Problem: from 11 crystals of space group C2/m that contain germanium, find a crystal with a band gap of 1.183 eV (tolerance 0.200 eV). The band gap is computed with HSE06 in the unnamed code for one candidate at a time. The structures used here come from an earlier relaxation with r2SCAN. The mean atomic mass of each candidate is known beforehand. The values are:

<table>
<tr><th>candidate</th><th>mean atomic mass (u)</th></tr>
<tr><td>V2GeC</td><td>46.6</td></tr>
<tr><td>GeSn3O8</td><td>46.4</td></tr>
<tr><td>Mg2SiGeO6</td><td>24.5</td></tr>
<tr><td>Mg2TiGeO6</td><td>26.5</td></tr>
<tr><td>Si4Ge</td><td>37.0</td></tr>
<tr><td>Sc2Ge2O7</td><td>31.6</td></tr>
<tr><td>SiGeSn</td><td>73.1</td></tr>
<tr><td>SiGePb</td><td>102.6</td></tr>
<tr><td>SiGeC</td><td>37.6</td></tr>
<tr><td>GeSnTe2</td><td>111.6</td></tr>
<tr><td>Mg2GeSnO6</td><td>33.6</td></tr>
</table>

For crystals of space group C2/m that contain germanium, earlier results suggest that a higher mean atomic mass usually comes with a smaller band gap, so the choice follows that trend. The first candidate is SiGeC. Its band gap comes out as 0.000 eV. The result is below the target. The next candidate should have a lower mean atomic mass, and Mg2SiGeO6 (mean atomic mass 24.5 u) gives 5.645 eV. A linear estimate places the target near a mean atomic mass of 34.9 u. The next candidate is Mg2GeSnO6 (33.6 u), the closest of those remaining, with a result of 4.193 eV. A candidate with a higher mean atomic mass should bring the value down. The next one is Si4Ge, whose mean atomic mass is 37.0 u, and it gives 1.090 eV. With a result this close to 1.183 eV, this crystal is the one looked for, and the search is complete.